Task: find the biaxial strain in the (001) plane at which Fe2Co2N (P4/mmm) has a net spin moment per atom of 1.399 μB, give or take 0.004 μB. Each run uses LDA in VASP 6.6.1. The structures were relaxed beforehand with PBE. Only a fixed set of settings is allowed: -1.6, -0.8, 0, +0.8 and +1.6 %.

To begin, we take 0 %. This yields 1.452 μB.
That is too high. A second point is needed to see the trend. At +0.8 % the value is 1.471 μB.
A linear estimate from the last two points puts the target near -2.23 %. We run at -1.6 %, the closest setting on offer, and get 1.399 μB.
This is within the tolerance, so the search ends.